### Screening crystals of four elements for a wanted maximum zone-centre phonon frequency without LO shift

This search goes through 11 crystals of four elements to find one with a maximum zone-centre phonon frequency without LO shift of 420 cm⁻¹, within 20 cm⁻¹. The maximum zone-centre phonon frequency without LO shift is calculated for one candidate at a time, using MACE-MPA-0 in MACE.

For each candidate, the volume per atom is already known from earlier calculations:

```
candidate    structure  volume per atom (Å³)
Ti2Mo2CN            Pm                 12.28
ZrHfZn2O6       P4/mmm                 13.86
SrCaIrO4          I4mm                 13.66
Y8Te3SO8        P4/mmm                 18.74
In3NiAg2Au9       P3m1                 20.60
Al3Ga2As3P2        R3m                 22.36
La2VZnO6        P4/mmm                 12.24
BaSrHf2O6         Amm2                 14.49
MgZn2CdSe4          Cm                 26.18
Ti2W2SiGe         P4mm                 15.83
CoCuPtMo9         P4mm                 14.91
```

In earlier results for crystals of four elements, the crystals with a lower maximum zone-centre phonon frequency without LO shift were mostly the ones with a larger volume per atom, so we use the volume per atom to guide the search.

The first candidate, La2VZnO6, gives 645 cm⁻¹. Too high, so the next candidate should have a larger volume per atom. We take Y8Te3SO8 (18.74 Å³) and get 532 cm⁻¹. A linear estimate from the last two results points to a volume per atom of roughly 25.18 Å³. The closest remaining candidate is MgZn2CdSe4, at 26.18 Å³, which gives 267 cm⁻¹. A linear estimate based on the last two results lands at a volume per atom of about 21.88 Å³. The nearest remaining candidate, Al3Ga2As3P2 (22.36 Å³), gives 408 cm⁻¹. So this crystal matches within the tolerance, and the search stops here.